This memo tracks a search: for PbS (rock salt), what strain along [110] under uniaxial stress brings the volume per atom to 26.023 Å³ within 0.010 Å³? Each run uses PET-OMAD-S in UPET 0.3.1. Keep in mind that the calculations can only be done at 0, +1.5, +3 and +4.5 %.

At 0 %, the first result is 25.737 Å³.

So far the result is too low. We know that stretching a crystal usually gives it more volume, so that points to +1.5 % as the next setting. It gives 25.837 Å³.

From the last two runs, a linear estimate lands at about +4.3 %. The closest setting we can use is +4.5 %. Result: 26.019 Å³.

The search ends here, since this is within the tolerance. Total: three runs.